Finding a crystal with a wanted elastic constant C12 among crystals with the spinel structure

Here we look for a crystal with an elastic constant C12 of 126.8 GPa, within 5.0 GPa, among 16 crystals with the spinel structure. One candidate at a time is calculated with MACE-MPA-0 using MACE. Here is the volume per atom of every candidate, taken from earlier calculations:

```
candidate  volume per atom (Å³)
Lu2CdS4                   24.68
TiCu2O4                   10.73
CaLu2S4                   25.77
CaY2Se4                   31.39
Lu2ZnS4                   22.71
Co2CuTe4                  22.15
CdNi2O4                   11.33
Mg2SnO4                   11.62
ZnFe2Se4                  19.15
Cr2FeTe4                  25.96
Sc2ZnO4                   12.25
Zr2SiN4                   11.89
Fe2HgS4                   17.73
Mg2ZrO4                   11.84
ZnIn2O4                   13.22
Zr2AuSe4                  25.45
```

For crystals with the spinel structure, earlier results show a common pattern: when the volume per atom is larger, the elastic constant C12 is mostly lower. Let's use that to pick candidates.

1. As a first try, Fe2HgS4 gives 85.6 GPa.
2. This is too low, so a crystal with a smaller volume per atom is taken next: Sc2ZnO4, with 12.25 Å³. It gives 124.6 GPa.

Here we have found the crystal we wanted, after two runs.